The aim is to find which of 9 crystals of three elements has an elastic constant C13 of 92 GPa, within 6 GPa. The elastic constant C13 is calculated for one candidate at a time with SevenNet-l3i5 in SevenNet.

The table below lists the volume per atom of every candidate, taken from earlier calculations.

<table>
<tr><th>candidate</th><th>volume per atom (Å³)</th></tr>
<tr><td>In4Sb3P (P-4m2)</td><td>33.95</td></tr>
<tr><td>Sr2Cd5Co5 (P-6m2)</td><td>20.39</td></tr>
<tr><td>Zn5Te4S (R3m)</td><td>27.72</td></tr>
<tr><td>NbRhIr2 (P4/mmm)</td><td>15.13</td></tr>
<tr><td>Si7GeC8 (P3m1)</td><td>10.71</td></tr>
<tr><td>Sc6AsN5 (P31m)</td><td>16.01</td></tr>
<tr><td>Ru4SiPb (P-6m2)</td><td>15.16</td></tr>
<tr><td>In2AsP (P-4m2)</td><td>28.04</td></tr>
<tr><td>TiTaC2 (P4/mmm)</td><td>10.76</td></tr>
</table>

Earlier results for crystals of three elements show that those with a larger volume per atom mostly have a lower elastic constant C13. This was used to guide the choice of the next candidate.

In2AsP is calculated first, with a result of 38 GPa.

The result is below the target, so we choose a crystal with a smaller volume per atom, namely Sr2Cd5Co5 (20.39 Å³). It gives 46 GPa.

Because this is too low, we move to a smaller volume per atom and calculate Ru4SiPb, whose volume per atom is 15.16 Å³. This gives 179 GPa.

A straight line through the last two results puts the target at a volume per atom of about 18.58 Å³. Of the remaining candidates, Sc6AsN5 comes nearest (16.01 Å³), and it gives 95 GPa.

The search stopped here, since this crystal gives the required value within the tolerance.